For AlInO3 (P6_3/mmc), find the pressure at which the minimum direct gap comes to 2.70 eV within 0.01 eV. Each run is a calculation with LDA in FLEUR. The crystal structures were relaxed beforehand with another method, PBEsol. At settings other than 0, 1.5, 3 and 4.5 GPa, no runs are possible.

Run one is made at 0 GPa and gives 2.59 eV. Result of the first run: too low, at an extreme setting. That leaves the settings on one side only. Next: 3 GPa, which gives 2.70 eV. Here the result meets the target of 2.70 eV within the tolerance, and the search is finished.